Calculations with SevenNet-l3i5 in SevenNet 0.13.0 were performed for one candidate at a time, to identify which of 8 crystals with the Heusler structure that contain ruthenium has a lattice parameter a of 6.37 Å within 0.02 Å. The candidates and their known values of mean atomic mass are given in the table below.

| candidate | mean atomic mass (u) |
|---|---|
| ScTaRu2 | 107 |
| Ru2SiGe | 76 |
| CoCu2Ru | 72 |
| Fe2RuPb | 105 |
| LiGa2Ru | 62 |
| GaFe2Ru | 71 |
| TiAlRu2 | 69 |
| TaAgRu2 | 123 |

Within crystals with the Heusler structure that contain ruthenium, earlier results link a higher mean atomic mass to a larger lattice parameter a in most cases. The candidates were chosen on this basis.

1. Starting with LiGa2Ru, the lattice parameter a comes out as 6.07 Å.
2. Since the value falls short of the target, ScTaRu2 was taken next because of its higher mean atomic mass of 107 u. The result is 6.37 Å.

With this result within the tolerance, the search is complete. It required two runs.